Which pressure gives GaAs (wurtzite) a maximum zone-centre phonon frequency without LO shift of 282.4 cm⁻¹? The tolerance is 1.0 cm⁻¹. Runs with PET-OMAD-S in UPET settle this. Each run must use one of the settings 0, 1.5, 3, 4.5 and 6 GPa.

A first calculation at 4.5 GPa yields 277.1 cm⁻¹.

The target is higher. With one run only, the way to go is unclear. The next run is at 6 GPa. It gives 282.2 cm⁻¹. The tolerance is met. The search is complete after two runs.